SrFeNO2 (P4/mmm): setting the lattice parameter c by pressure

The question is which pressure brings the lattice parameter c of SrFeNO2 (P4/mmm) to 3.5177 Å, within 0.0010 Å. Calculations with PBEsol in VASP answer it. The set of possible settings is limited to 0, 2.5, 5 and 7.5 GPa.

The first run, at 0 GPa, gives 3.5460 Å. The value so far is too high. It is known that pressure usually shortens the lattice parameters. This points to 2.5 GPa. The run there gave 3.5360 Å. A straight line through the last two results points to roughly 7.1 GPa. The next run uses 7.5 GPa, the nearest setting. It yields 3.5181 Å. This is within the tolerance. The search ends.